To find the pressure at which CdSe (wurtzite) has a lattice thermal conductivity at 300 K of 6.55 W/(m K) (within 0.08 W/(m K)), calculations were run with PBEsol using VASP 6.6.1. Calculations exist at 0, 0.5, 1 and 1.5 GPa. Settings in between were not run.

The first run, at 0 GPa, gives 7.58 W/(m K).

The first run used a setting at one end of the available range, and its value came out too high. Only settings on one side of it remain, so the next run uses 1 GPa. It gives 6.54 W/(m K). Since this falls within the tolerance, the search is complete.